The target is an ionisation energy of 5.19 eV for Si (diamond), with a tolerance of 0.01 eV. The setting to be varied is the thickness of a hydrogen-capped film with (111) faces. All runs use HSE06 in Quantum ESPRESSO 7.5. A prior relaxation with r2SCAN provided the crystal structures. Runs are possible at 6.3, 9.4, 12.6 and 15.7 Å, and at no other setting.

At 15.7 Å, the starting point, the value is 5.09 eV. The value from the first run is too low. That run used the outermost setting, so nothing lies further in that direction. We therefore turn to 9.4 Å, and obtain 5.19 eV. This lies within the tolerance of the target, so the search ends.